The task is to find, among 12 crystals that contain gallium, a crystal whose band gap is 0.526 eV to within 0.050 eV. I run PBE calculations in GPAW for one candidate after another. Before these calculations, I relaxed the crystal structures with PBE+D3(BJ).

The following list shows the mean atomic mass of all candidates, which is available before the search begins.

| candidate | structure | mean atomic mass (u) |
|---|---|---|
| Ga4Se3S | P3m1 | 68.48 |
| GaInSeS | R3m | 73.89 |
| Ga2SeS | P-3m1 | 62.62 |
| Ga12Te9Se2S | P31m | 90.63 |
| GaAgCl4 | C2/m | 53.23 |
| Ga3InSe3S | P3m1 | 74.12 |
| GaS | R3m | 50.89 |
| GaSbN2 | P3m1 | 54.87 |
| Ga4Te2SeS | Pm | 80.64 |
| GaInS2 | P-3m1 | 62.17 |
| Ga4Te3S | P3m1 | 86.72 |
| GaSe | R3m | 74.35 |

Earlier results on crystals that contain gallium link a higher mean atomic mass to a smaller band gap in most cases, and I rely on that when picking candidates. The first candidate is Ga12Te9Se2S. Its band gap comes out as 0.361 eV. That is too low, so I turn to a crystal with a lower mean atomic mass: Ga4Te2SeS, whose mean atomic mass is 80.64 u. It gives 0.501 eV. This crystal meets the requirement, so no further candidates need to be checked.